The question here is which biaxial strain in the (001) plane brings the density of Li5GaTeN2 (P4/mmm) to 2.94 g/cm³, with a tolerance of 0.01 g/cm³. The runs were done with PBE in SIESTA 5.4.2. We can run the calculations at -1, -0.5, 0, +0.5 and +1 %, and at no other settings.

Starting at +0.5 %, we get 2.91 g/cm³.

Because stretching a crystal usually lowers its density, a value that is too low calls for 0 % next. This run gives 2.94 g/cm³.

That is close enough to the target of 2.94 g/cm³, and the search stops.